The task: among 12 crystals of space group I-42d, find one with a formation energy of -1.076 eV/atom, within 0.050 eV/atom. Each candidate takes an LDA calculation in SIESTA, run one after another.

Each candidate's mean nearest-neighbour distance is known from earlier calculations and is shown below.

```
candidate,mean nearest-neighbour distance (Å)
InCuTe2,2.613
MgSiAs2,2.413
ZnSnAs2,2.475
ZnGeAs2,2.436
AlAgS2,2.314
Si3Sn,2.550
SiSnAs2,2.497
NaPN2,1.824
SiPbAs2,2.514
NaAlSe2,2.496
CdSnAs2,2.613
AlAgSe2,2.439
```

We can use a trend from earlier results: in crystals of space group I-42d, a larger mean nearest-neighbour distance usually comes with a higher formation energy.

We start with ZnSnAs2. Its formation energy comes out as -0.094 eV/atom.

Since the value is too high, the next candidate has a smaller mean nearest-neighbour distance: NaPN2 with 1.824 Å, giving -1.109 eV/atom.

After two runs, NaPN2 reaches -1.109 eV/atom, which meets the target of -1.076 eV/atom.